### Matching a target volume per atom in WO3 (ReO3 type) through the strain along [001] under uniaxial stress

The question is at which strain along [001] under uniaxial stress the volume per atom of WO3 (ReO3 type) reaches 13.73 Å³, within 0.03 Å³. I answered it with calculations using vdW-DF-cx in SIESTA. Runs were only possible at -4.5, -3, -1.5 and 0 %, so the answer is limited to those points.

A first run at 0 % yields 13.91 Å³. The value so far is too high. Since stretching a crystal usually gives it more volume, the next setting to try is -1.5 %, which gave 13.73 Å³. Close enough: the result is within tolerance, and two runs were needed in total.